Target: a density of 5.189 g/cm³ for SnGeSiC (Cm), within 0.008 g/cm³. Variable: biaxial strain in the (001) plane. Method: r2SCAN in VASP. Runs are available only at -0.75, 0, +0.75 and +1.5 %.

The first run, at 0 %, gives 5.239 g/cm³.

Stretching a crystal usually lowers its density. With the value too high, the next run uses +1.5 % and gives 5.135 g/cm³.

A straight line through the last two runs reaches the target at about +0.72 %. The nearest available setting, +0.75 %, gives 5.188 g/cm³.

The target is 5.189 g/cm³, and this result is within tolerance. The search ends after three runs.